The biaxial strain in the (110) plane is varied until the density of BaTiO3 (P4mm) equals 5.796 g/cm³ to within 0.020 g/cm³. Each run is a calculation with MACE-MPA-0+D3(BJ) in MACE. Runs can be carried out at 0, +1, +2 and +3 % only.

At +2 %, the starting point, the calculation returns 5.763 g/cm³. At this stage the result is too low. It is known that stretching a crystal usually lowers its density. The search therefore moves to 0 %, where the calculated value is 5.940 g/cm³.

The target lies between the results at 0 % and +2 %, so the next run is made at +1 %, between the two. It gives 5.851 g/cm³. For the neighbouring settings +1 % and +2 %, the calculated values enclose the target of 5.796 g/cm³. Neither is within the tolerance, so the search closes without a result. The closest value, 5.763 g/cm³, belongs to +2 %, and a linear estimate places the target near +1.6 %.

A complete record of the runs described above, in the order of execution, is given below.

| strain (%) | density (g/cm³) |
|---|---|
| 2 | 5.763 |
| 0 | 5.940 |
| 1 | 5.851 |